**Screening crystals of space group Imm2 that contain phosphorus for a target maximum zone-centre phonon frequency without LO shift**

The goal is a maximum zone-centre phonon frequency without LO shift of 310.6 cm⁻¹, to within 6.0 cm⁻¹, among 9 crystals of space group Imm2 that contain phosphorus. Candidates are calculated one after another with PET-MAD-S 1.6 in UPET 0.3.1.

The candidates and their known mean atomic mass:

| candidate | mean atomic mass (u) |
|---|---|
| In5Sb3P2 | 100.1 |
| Ga2In3P5 | 63.9 |
| Ta2AsP | 116.9 |
| In3As2P | 87.5 |
| Al5As2P3 | 37.8 |
| B3As2P | 35.5 |
| Al6InAs6P | 54.1 |
| Al3In2As3P2 | 59.7 |
| Al3GaInP5 | 42.0 |

In earlier results for crystals of space group Imm2 that contain phosphorus, mean atomic masses and maximum zone-centre phonon frequencies without LO shift mostly move in opposite directions: a higher mean atomic mass, a lower maximum zone-centre phonon frequency without LO shift. The selection follows this trend.

1. The calculation for Al3GaInP5, the first candidate, yields 466.6 cm⁻¹.
2. Too high, so next comes a crystal with a higher mean atomic mass: Ga2In3P5, at 63.9 u. It gives 362.8 cm⁻¹.
3. The result is above the target. We move to a higher mean atomic mass and take In5Sb3P2 (100.1 u), which gives 311.9 cm⁻¹.

This crystal is the one sought, and the search ends here.